Screening crystals of space group F-43m for a target volume per atom

Task: find which of 13 crystals of space group F-43m has a volume per atom of 16.46 Å³, within 0.20 Å³. Volume per atom is calculated one candidate at a time with EAM in LAMMPS 22 Jul 2025. The candidates, with their known mean atomic mass:

| candidate | mean atomic mass (u) |
|---|---|
| ZrNi5 | 64.1 |
| TiAlPt4 | 142.5 |
| TiCu4Ag | 68.3 |
| NiCu2Pt | 95.2 |
| ZrAg5 | 105.1 |
| FeNi2Pt | 92.1 |
| FeCoAgPb | 107.5 |
| ZrCu5 | 68.2 |
| AlNiCuAu | 86.5 |
| FeCoNi2 | 58.0 |
| NiAgAu2 | 140.1 |
| TiAlCuPt | 83.4 |
| ZrPd5 | 103.9 |

For crystals of space group F-43m, earlier results link a higher mean atomic mass to a larger volume per atom in most cases. This trend guides which candidate comes next. First run: NiCu2Pt, giving 11.84 Å³. The result is below target. Next is TiAlPt4, with a higher mean atomic mass of 142.5 u, giving 16.34 Å³. With this result inside the tolerance, this crystal is the answer. The search ends.